# Finding the biaxial strain in the (0001) plane that gives Ga3InTe2Se2 (P3m1) a chosen minimum direct gap

Using SIESTA 5.4.2 with vdW-DF-cx, we search for the biaxial strain in the (0001) plane giving Ga3InTe2Se2 (P3m1) a minimum direct gap of 0.46 eV, within 0.02 eV. Only the settings -2.4, -1.6, -0.8 and 0 % are available for runs.

First, at 0 %: 0.35 eV.

Since the opening run used a limiting setting and its value was too low, only one side is left to try. Running -1.6 % next gives 0.61 eV.

Next, a linear estimate: about -0.68 %. The nearest available setting is -0.8 %, and it gives 0.47 eV.

Since this falls within the tolerance, no further run is needed.